### Searching crystals that contain indium for a given estimated Vickers hardness

There are 13 crystals that contain indium to choose from. We look for one with an estimated Vickers hardness of 5.9 GPa, within 0.1 GPa, calculating one candidate at a time with r2SCAN in the unnamed plane-wave code.

The following table gives the mean nearest-neighbour distance of the candidates. The values come from earlier calculations.

```
candidate             mean nearest-neighbour distance (Å)
Ga2In2AsP3 (Cmm2)                                   2.441
In4As3P (P-43m)                                     2.602
Al2In2SbAs3 (Pm)                                    2.526
Ga2InAs2P (P3m1)                                    2.464
GaIn5N6 (Pmm2)                                      2.090
AlIn2Sb3 (C222_1)                                   2.733
In2AsN (P-4m2)                                      2.363
GaInAsN (I2_12_12_1)                                2.184
Ga3InAs2P2 (Pm)                                     2.404
AlIn2BP4 (Cm)                                       2.232
GaInSb2 (P-4m2)                                     2.718
AlInP2 (Cm)                                         2.413
In5Sb2P3 (I-4m2)                                    2.635
```

Among crystals that contain indium, a larger mean nearest-neighbour distance has in earlier results mostly gone together with a lower estimated Vickers hardness. The search draws on this tendency.

For AlInP2, the first candidate, the calculation yields 6.4 GPa.

This is too high, so a crystal with a larger mean nearest-neighbour distance comes next. It is Ga2InAs2P, with a mean nearest-neighbour distance of 2.464 Å, and it gives 6.2 GPa.

By a linear estimate from the last two results, the target corresponds to a mean nearest-neighbour distance near 2.541 Å. The closest remaining candidate is Al2In2SbAs3 (2.526 Å), which yields 5.0 GPa.

The search ends without a match. On the results so far and the rule that guided the search, the wanted crystal should have a mean nearest-neighbour distance between 2.464 Å and 2.526 Å. None of the untried candidates lies in that range. The closest result was that of Ga2InAs2P, at 6.2 GPa.